Objective: find the share of Hf replaced by Ti at which the volume per atom of Hf (hcp) reaches 17.546 Å³ within 0.300 Å³. Each run is a PBE calculation in Quantum ESPRESSO 7.5. Runs are available only at the following settings: 0, 25, 50, 75 and 100 %.

First run: setting 75 %, result 18.769 Å³. Since the value exceeds the target and a single point gives no slope, a run at 50 % follows. Result: 20.049 Å³.

A straight line through the two most recent results crosses the target at approximately 99 %. Calculated at 100 %: 17.412 Å³. The result agrees with the target of 17.546 Å³ within the tolerance. The search is complete after three runs.